Question: which of 11 crystals that contain sodium has a minimum direct gap of 3.810 eV, within 0.100 eV? Method: PBE in VASP, one candidate per run.

The mean nearest-neighbour distances of the candidates come from earlier calculations. They are as follows.

```
candidate     structure  mean nearest-neighbour distance (Å)
NaSrLaWO6         F-43m                                 2.20
NaTa2HO6             R3                                 1.85
Na3Ag3Au2Se4         Cm                                 2.62
Na3CuBr4          P-43m                                 2.64
NaSc2NbO6          P4mm                                 2.02
CsNa2S3            Amm2                                 2.59
NaLiCl2O8          Amm2                                 1.59
Na3LiCl4          P-43m                                 2.53
Na2TaNbO6          P4mm                                 2.07
Na5LiS6            Amm2                                 2.49
Na7LiB4O10           P1                                 1.71
```

Earlier results for crystals that contain sodium show that a larger mean nearest-neighbour distance mostly goes with a smaller minimum direct gap. This guides the choice of candidates.

The first candidate is NaSrLaWO6. Its minimum direct gap comes out at 2.550 eV.

The result is below the target. The next candidate should have a smaller mean nearest-neighbour distance. NaTa2HO6, at 1.85 Å, gives 3.744 eV.

This crystal is the match. The search took two runs.